On the share of S replaced by Te at which Mo2SeS3 (single layer) attains a set lattice parameter a

The search concerns Mo2SeS3 (single layer): which share of S replaced by Te gives a lattice parameter a of 3.39 Å, within 0.01 Å? It is carried out with HSE06 in VASP 6.6.1. Only the settings 0, 16.7, 66.7, 83.3 and 100 % can be used for runs.

The search begins at 100 %, which gives 3.45 Å. The result from the first run, made at one end of the settings, is too high. The search is thus confined to one side, and 83.3 % follows. The value obtained is 3.40 Å. With this, the target of 3.39 Å is matched within the tolerance. The search ends here.